Among 8 crystals that contain iridium, we look for one whose shear modulus equals 77.72 GPa to within 1.00 GPa. The shear modulus is calculated with HSE06 in VASP, one candidate after another.

From earlier calculations we already know the formation energy of each candidate, as listed in the following table.

```
candidate              formation energy (eV/atom)
HfIrSb (half-Heusler)                       -1.19
TiIrSb (half-Heusler)                       -1.06
MgZrAlIr (F-43m)                            -0.81
MgZrTlIr (F-43m)                            -0.40
TaIrSi (half-Heusler)                       -0.93
ZrIrSb (half-Heusler)                       -1.24
TaIrSn (half-Heusler)                       -0.73
MgZrInIr (F-43m)                            -0.64
```

For crystals that contain iridium, earlier results suggest that the formation energy and the shear modulus tend to move in opposite directions: a higher formation energy mostly comes with a lower shear modulus. This helps us choose among the candidates.

1. For the first candidate, MgZrAlIr, the shear modulus comes to 70.80 GPa.
2. To raise the result, a candidate with a lower formation energy is selected: TiIrSb (-1.06 eV/atom), giving 77.30 GPa.

The result lies close enough to the target of 77.72 GPa, and this crystal is therefore the one sought.